PBEsol calculations in VASP, one candidate at a time, seek a minimum direct gap of 2.5 eV (within 0.1 eV) among 14 crystals of space group I-4.

Values of mean nearest-neighbour distance for the candidates, taken from earlier calculations:

| candidate | mean nearest-neighbour distance (Å) |
|---|---|
| Al5As4P | 2.42 |
| ZrHf2TiS8 | 2.41 |
| LiAl2AgTe4 | 2.65 |
| Zn2SiSnSb4 | 2.64 |
| LiZnPSe4 | 2.30 |
| BaMgWMoO8 | 1.90 |
| LaPS4 | 2.21 |
| ZnAg2SiS4 | 2.26 |
| AlInHgTe4 | 2.69 |
| VBi2AsO8 | 1.84 |
| GaInHgTe4 | 2.69 |
| BBiO4 | 1.57 |
| ZrSi5N8 | 1.76 |
| AlPS4 | 2.09 |

Earlier results for crystals of space group I-4 show that a larger mean nearest-neighbour distance mostly goes with a smaller minimum direct gap. This guides the choice among the candidates.

The search starts with LiZnPSe4, whose minimum direct gap comes out as 2.0 eV.

Too low. Next is AlPS4, whose mean nearest-neighbour distance is smaller at 2.09 Å, giving 2.5 eV.

The result is within the tolerance, and this crystal is the one sought.